# Locating the pressure at which Rb2Sn2I3Cl3 (Pmmm) reaches the wanted lattice parameter a

This search fixes the pressure for which Rb2Sn2I3Cl3 (Pmmm) reaches a lattice parameter a of 5.37 Å, give or take 0.01 Å. Calculations: PBE, GPAW. The only settings we can calculate are 0, 0.5, 1 and 2 GPa.

First run at 0 GPa: 5.52 Å. The value so far is too high. Since pressure usually shortens the lattice parameters, the next run moves to 0.5 GPa, which gives 5.48 Å. From the last two runs a straight line gives roughly 1.88 GPa. We take 2 GPa as the nearest setting. Result: 5.38 Å. The result falls within the tolerance, and the search ends.